We look for the pressure that gives Li8PtO6 (R-3) a static permittivity of 9.44, within 0.09. Each run is a PBEsol calculation in VASP. Pick the setting from this list: 0, 2.5, 5 and 10 GPa. Other values cannot be run.

We start at 0 GPa. The result is 10.26. The first run used the setting at one end of the range, and its value is too high. Only settings on one side are left. The next run uses 2.5 GPa. It gives 9.68.

The last step went the right way, but not far enough. We go further, to 5 GPa. This gives 9.22. The search ends without a match. The results for 2.5 GPa and 5 GPa enclose 9.44, but both miss the tolerance. We report 5 GPa, which gives 9.22. A straight line between the two points gives roughly 3.8 GPa.